The aim is to identify, among 11 crystals that contain indium, one with a minimum direct gap of 0.7 eV within 0.1 eV, and to this end the candidates are calculated one at a time with GLLB-SC in GPAW 26.7.0. Structural relaxation had been performed earlier with r2SCAN, and the resulting crystal structures were used as they were. The search can draw on the mean atomic mass, known for every candidate and set out in the table below.

```
candidate           mean atomic mass (u)
AlGa2InAs4 (P-42m)                    73
InBO3 (R-3c)                          35
AlIn3N4 (C2/m)                        53
In2Ge2O7 (C2/m)                       44
Al2GaInN4 (Amm2)                      37
AlIn2As3 (Imm2)                       80
AlGa2In2As5 (Cm)                      77
Al3InN4 (Amm2)                        31
Al3InAs4 (Pmm2)                       62
AlInP2 (I-42d)                        51
In3AsP2 (P3m1)                        80
```

For crystals that contain indium, earlier results indicate that a higher mean atomic mass mostly comes with a smaller minimum direct gap. This relation is used to direct the search.

For the first candidate, Al2GaInN4, the result is 3.0 eV. Because the value exceeds the target, AlGa2InAs4 is tried next, since its mean atomic mass of 73 u is higher. It returns 1.1 eV. The result lies above the target, so the next candidate should have a higher mean atomic mass. This is AlGa2In2As5, whose mean atomic mass is 77 u, and it yields 0.7 eV. With this result, the crystal in question is identified as the one that was sought, after three runs in total.